Determination of the thickness of a film with (110) faces that gives BeSnP2 (I-42d) a specified mean nearest-neighbour distance

For BeSnP2 (I-42d), the thickness of a film with (110) faces is sought at which the mean nearest-neighbour distance equals 2.244 Å within a tolerance of 0.002 Å. The mean nearest-neighbour distance is calculated with SevenNet-0 using SevenNet. Calculations are available only at 3.8, 5.7, 7.6 and 9.5 Å.

At 9.5 Å, the starting point, the calculation gives 2.251 Å.

A value that is too high at the very edge of the range leaves only one direction open. Accordingly, 7.6 Å is tried next, with a result of 2.244 Å.

With this result inside the tolerance, the search is complete after two runs.